Using SevenNet-l3i5 in SevenNet 0.13.0, the mean nearest-neighbour distance of 10 crystals that contain caesium is calculated one at a time until one comes to 2.2921 Å, within 0.0600 Å.

The mean atomic mass of each candidate is already known and is listed below.

```json
[
  {"candidate": "CsAlSiO4", "structure": "P6_3", "mean atomic mass (u)": 36.00},
  {"candidate": "CsRbBr2", "structure": "P4/mmm", "mean atomic mass (u)": 94.55},
  {"candidate": "CsFeBr4", "structure": "P4/mmm", "mean atomic mass (u)": 84.73},
  {"candidate": "CsZr2BiO6", "structure": "P4/mmm", "mean atomic mass (u)": 62.03},
  {"candidate": "Cs3Sb2I9", "structure": "P-3m1", "mean atomic mass (u)": 127.45},
  {"candidate": "Cs4NbAlBr12", "structure": "R-3m", "mean atomic mass (u)": 89.47},
  {"candidate": "CsLaNb2O7", "structure": "P4/mmm", "mean atomic mass (u)": 51.78},
  {"candidate": "CsI", "structure": "CsCl type", "mean atomic mass (u)": 129.91},
  {"candidate": "CsBiTeSe", "structure": "Pmm2", "mean atomic mass (u)": 137.12},
  {"candidate": "Cs2ZrI3Br3", "structure": "R3m", "mean atomic mass (u)": 108.61}
]
```

The choice was guided by earlier results for crystals that contain caesium, where those with a higher mean atomic mass mostly had a larger mean nearest-neighbour distance. The first calculation, for CsRbBr2, gave 3.7018 Å. Too high, so the search moved to a lower mean atomic mass. The next candidate, CsAlSiO4 with 36.00 u, gave 1.8730 Å. From the two latest results, a straight line suggests a mean atomic mass of roughly 49.42 u. Among the remaining candidates, CsLaNb2O7 is closest with 51.78 u. Its result was 2.1428 Å. A linear estimate from the last two results points to a mean atomic mass of about 60.51 u. I took CsZr2BiO6, the nearest of those left with 62.03 u, and got 2.2624 Å. With 2.2624 Å, CsZr2BiO6 meets the target of 2.2921 Å. In all, this took four runs.